The question is at which pressure the minimum direct gap of Mg2SeS (P3m1) reaches 2.744 eV, within 0.030 eV. Calculations with LDA in FLEUR MaX-R8.1 answer it. Geometries were taken from a PBE relaxation done beforehand. Runs are available only at 0, 2, 4 and 6 GPa.

At 0 GPa, the first run gives 2.499 eV. The starting setting was the most extreme one available. Its value fell short of the target. Settings on the far side do not exist, so the search moved the other way. With 2 GPa, the value is 2.660 eV. The result is closer but not yet there. A run further on, at 4 GPa, gives 2.806 eV. The settings 2 GPa and 4 GPa are neighbours. The target of 2.744 eV lies between their results. Neither result is within the tolerance. The closer one is 4 GPa, with 2.806 eV. A straight line between the two results reaches the target at about 3.2 GPa.